Target: a lattice parameter b of 3.7578 Å for HfSe3 (P2_1/m), within 0.0020 Å. Setting: share of Hf replaced by Zr. Method: r2SCAN+rVV10 in the unnamed plane-wave code. Runs can be done only at 0, 25, 50, 75 and 100 %, and at no other settings.

First up is 100 %, giving 3.7628 Å. Run one used an extreme setting, and its value was too high. That leaves settings on one side only, and 75 % comes next, giving 3.7540 Å. None of the available settings works. Results for 75 % and 100 % lie on either side of 3.7578 Å, and there is no setting in between. Of the two, 75 % is closer at 3.7540 Å, and a straight-line estimate reaches 3.7578 Å at about 86 %.